To determine the biaxial strain in the (010) plane at which Cs2PdI2F4 (C2/m) attains a band gap of 0.56 eV, within 0.01 eV, a series of PBE calculations was carried out in SIESTA. Only the settings -1.2, 0, +1.2 and +2.4 % can be examined, as the runs are restricted to these values.

The value obtained at 0 %, the starting point, is 0.52 eV. The result lies below the target. To find out which way to go, a further run at +2.4 % was performed, which gives 0.61 eV.

A straight line through the last two results reaches the target at about +1.1 %. The nearest available setting is +1.2 %, which gives 0.56 eV. This lies within the tolerance, and the search ended there.